Using UPET at the PET-OMAD-S level, I search 13 point defects in crystals that contain aluminium for a substitution energy of 1.69 eV, with a tolerance of 0.10 eV, calculating one candidate at a time. The table gives the change in volume per atom of every candidate, as obtained in earlier calculations.

| candidate | crystal structure | defect | change in volume (%) |
|---|---|---|---|
| TiNb3Al2C2 | P3m1 | P-doped, cell of 32 atoms | 2.8 |
| Ta3Al5 | P4/mmm | In-doped, cell of 32 atoms | 1.2 |
| Al2NiAgRu | I4mm | Ir-doped, cell of 25 atoms | 0.2 |
| AlInAsP | Pmm2 | Si-doped, cell of 32 atoms | 0.8 |
| TiAlCu2 | Heusler | Zr-doped, cell of 32 atoms | 1.5 |
| Ta6AlSiC4 | P-6m2 | Ge-doped, cell of 48 atoms | 0.2 |
| AlCuPt2 | P4/mmm | Sn-doped, cell of 32 atoms | 1.6 |
| Al5Ag | C2/m | Pd-doped, cell of 36 atoms | -1.0 |
| Al2GaIn2Sb5 | Imm2 | Sn-doped, cell of 30 atoms | 0.2 |
| Al2GaAs2P | Cm | Se-doped, cell of 36 atoms | 0.7 |
| Al2In4PN5 | Cm | Ge-doped, cell of 24 atoms | 1.0 |
| Al4CuPt | R-3m | Ge-doped, cell of 24 atoms | 0.1 |
| Ti3Mn8Al | P3m1 | V-doped, cell of 36 atoms | -0.6 |

For point defects in crystals that contain aluminium, earlier results indicate that the substitution energy is mostly higher where the change in volume per atom is larger. This guides my choice.

The first candidate is Pd-doped Al5Ag, for which I obtain -1.50 eV. The value lies below the target, so I select Sn-doped AlCuPt2, with a larger change in volume per atom of 1.6 %. I find 1.60 eV. This crystal matches the target of 1.69 eV within the tolerance, so it is the one I was looking for. The search took two runs.